## Crystals of two elements with a target minimum direct gap: a computational search

A crystal with a minimum direct gap of 1.965 eV within 0.200 eV is sought among 9 crystals of two elements. The calculations, performed one candidate at a time, employ SG4 in VASP 6.6.1.

For each candidate, the mean nearest-neighbour distance has been determined in earlier calculations. These values are collected below.

```
candidate    structure  mean nearest-neighbour distance (Å)
SnO2            rutile                               2.0674
ZnS           wurtzite                               2.3189
ZnTe       zinc blende                               2.6254
GeO2            P3_121                               1.7500
Si3N4           P6_3/m                               1.7326
SiO2             I-42d                               1.6173
PbTe         rock salt                               3.2107
SnO2              Pbca                               2.0539
GaAs       zinc blende                               2.4468
```

The choice of the next candidate is informed by earlier results for crystals of two elements, in which the minimum direct gap tends to be smaller where the mean nearest-neighbour distance is larger.

We begin with GeO2, for which the minimum direct gap comes out as 3.510 eV. With the result too high, SnO2 (rutile) is selected for its larger mean nearest-neighbour distance (2.0674 Å). Its calculated value is 0.916 eV. A straight line through the last two results places the target at a mean nearest-neighbour distance of about 1.9390 Å. Among the remaining candidates, SnO2 (Pbca) (2.0539 Å) comes closest and gives 1.209 eV. Based on the results obtained so far and the rule guiding the search, the desired crystal would be expected to have a mean nearest-neighbour distance between 1.7500 Å and 2.0539 Å. None of the remaining candidates falls within this interval, so the search concludes without a match after three runs. The closest result was that of SnO2 (Pbca), at 1.209 eV.